Which of the crystals that contain tin has the wanted c-axis Drude plasma energy

The target is a c-axis Drude plasma energy of 7.065 eV, within 0.090 eV. There are 9 crystals that contain tin to choose from. Candidates are calculated one by one, using PBEsol in VASP. Each candidate's Fermi velocity comes from an earlier calculation. The table gathers these values.

| candidate | mean Fermi velocity (×10⁵ m/s) |
|---|---|
| NiPdSn2 (P-3m1) | 7.510 |
| CuPdSn2 (P-3m1) | 10.133 |
| PdPtSn2 (P-3m1) | 8.976 |
| Ag2Sn (R-3m) | 11.202 |
| AgPdSn2 (P-3m1) | 9.902 |
| Ag3Sn (I4/mmm) | 9.351 |
| Ag2AuSn (P-3m1) | 11.248 |
| CoCuSnBi (P3m1) | 4.918 |
| CuAuSn2 (P-3m1) | 11.364 |

Among crystals that contain tin, a higher Fermi velocity mostly goes with a higher c-axis Drude plasma energy. Earlier results show this. We use it to pick the next candidate. Ag3Sn is calculated first. The result is 6.268 eV. Too low. The next candidate needs a higher Fermi velocity. That is CuPdSn2, at 10.133 ×10⁵ m/s. Its result is 6.261 eV. CuPdSn2 shows the limits of the guide. Its result is further from the target. The Fermi velocity does not explain everything. The search goes on. Since the value falls short, the next candidate is CuAuSn2, whose Fermi velocity of 11.364 ×10⁵ m/s is higher. The result is 6.985 eV. That is close enough to 7.065 eV. So this crystal is the answer. It took three runs.